Maximum zone-centre phonon frequency without LO shift of BAs (zinc blende) as a function of pressure

The aim is to find the pressure for which BAs (zinc blende) has a maximum zone-centre phonon frequency without LO shift of 704.6 cm⁻¹, with a tolerance of 3.0 cm⁻¹. Each run is a calculation with PBEsol in VASP 6.6.1. Results can be looked up for the settings 0, 3, 6, 9 and 12 GPa, but not for any intermediate setting.

Starting at 0 GPa, we obtain 691.4 cm⁻¹.

The first run was made at an extreme setting, and the result was below the target. Only one side of the range is left to try. With 3 GPa the value is 705.8 cm⁻¹.

The result lies within the tolerance, and no further runs are needed.